## The formation energy of crystals of 5 elements and the choice of a crystal

Which of 13 crystals of 5 elements reaches a formation energy of -2.556 eV/atom, within 0.090 eV/atom, is settled by calculation. With PBEsol in the unnamed code, the candidates are treated one at a time.

We begin from the volume per atom of the candidates, available from earlier calculations and listed below.

\begin{tabular}{lrr}
\hline
candidate & structure & volume per atom (Å³) \\
\hline
Al6Ag2AsP3Te4 & Fmm2 & 25.1 \\
BaSrZrTiO6 & P4\_2/mmc & 13.2 \\
Y4Cu4Se3SO4 & I4mm & 15.5 \\
Al2GaInB2Sb6 & C2 & 25.8 \\
LaAg2SbSe2O2 & P4mm & 18.4 \\
Mg2ZnHgTeS3 & Cm & 24.4 \\
CsKAgSbCl6 & F-43m & 29.2 \\
MgZnCd2Te2Se2 & P1 & 29.0 \\
Nb3Co3Si2GeSn & Pm & 15.2 \\
Sr2MnGaO5F & Pmmm & 11.3 \\
Na2LiSc3N3Cl3 & Cm & 15.3 \\
CsRbK2Nb4O12 & I4/mmm & 13.0 \\
AlGaCu2Te2Se2 & C2 & 24.0 \\
\hline
\end{tabular}

The choice is guided by what earlier results show for crystals of 5 elements: a larger volume per atom usually comes with a higher formation energy.

First we calculate Nb3Co3Si2GeSn, which gives -0.341 eV/atom. Since the value is too high, the next candidate is CsRbK2Nb4O12, with a smaller volume per atom of 13.0 Å³. Its result is -2.514 eV/atom. Its result lies within the tolerance of the target, so this is the crystal sought, found after two runs.